We search 10 crystals that contain indium for a volume per atom of 30.93 Å³, within 0.70 Å³, calculating one candidate after another with r2SCAN+D3(BJ)-ATM as implemented in the unnamed plane-wave code.

Below we list the mean atomic mass, which is already available for all candidates.

| candidate | structure | mean atomic mass (u) |
|---|---|---|
| AlInCdO4 | R3m | 45.5 |
| AlIn2N3 | Cm | 49.8 |
| YAlGaInO6 | R3 | 39.6 |
| In2TeS | P3m1 | 97.3 |
| Al5InN6 | P31m | 27.8 |
| ScIn5N6 | P31m | 58.6 |
| In4SbAs2P | Amm2 | 95.2 |
| ScAlGaInO6 | Cm | 35.2 |
| YScInN3 | Imm2 | 48.5 |
| In3B5N8 | P3m1 | 31.9 |

Earlier results for crystals that contain indium show that those with a higher mean atomic mass mostly have a larger volume per atom, which helps guide the choice here. The first candidate is ScAlGaInO6, with a volume per atom of 10.91 Å³. The value falls short, so we move to In2TeS, with a higher mean atomic mass of 97.3 u, and obtain 31.17 Å³. That makes it the crystal the search was after, and it ends after two runs.